Selection of a crystal with a given density from crystals of space group C2/c that contain oxygen

For 16 crystals of space group C2/c that contain oxygen, the density is computed one by one with MACE-MPA-0 using MACE, until a value of 5.2 g/cm³ within 0.2 g/cm³ is found. The following table gives the mean atomic mass, already known, for every candidate.

\begin{tabular}{lr}
\hline
candidate & mean atomic mass (u) \\
\hline
AgBiO2 & 87.2 \\
CuAg2O3 & 54.5 \\
Na2SnO3 & 35.4 \\
CaAg2O2 & 57.6 \\
SrCuPbO3 & 67.7 \\
Si2GeO6 & 25.0 \\
Hf2N2O & 80.2 \\
Mg3ZnO4 & 25.3 \\
Ga2GeO5 & 36.5 \\
Al2O3 & 20.4 \\
Mg2ZnO3 & 27.0 \\
Li2CO3 & 12.3 \\
MgH2SeO5 & 20.6 \\
ScGaO3 & 32.5 \\
ZnP2O6 & 24.8 \\
MgRuO3 & 34.7 \\
\hline
\end{tabular}

For crystals of space group C2/c that contain oxygen, a higher density has mostly been found together with a higher mean atomic mass in earlier results, and candidates are chosen on this basis.

1. The first candidate is Hf2N2O, and its density comes out as 10.6 g/cm³.
2. Since the result is too high, a lower mean atomic mass is required. The candidate Mg2ZnO3 (27.0 u) gives 4.6 g/cm³.
3. A straight line through the last two results puts the target at a mean atomic mass of about 32.3 u. Of the candidates left, ScGaO3 comes nearest, at 32.5 u. It gives 4.1 g/cm³.
4. With ScGaO3, the distance to the target increases, so the mean atomic mass cannot be the only relevant quantity. The search is carried on. Since the result is too low, a higher mean atomic mass is required. The candidate Ga2GeO5 (36.5 u) gives 5.3 g/cm³.

The target, 5.2 g/cm³, is met by this crystal, which is therefore the one sought.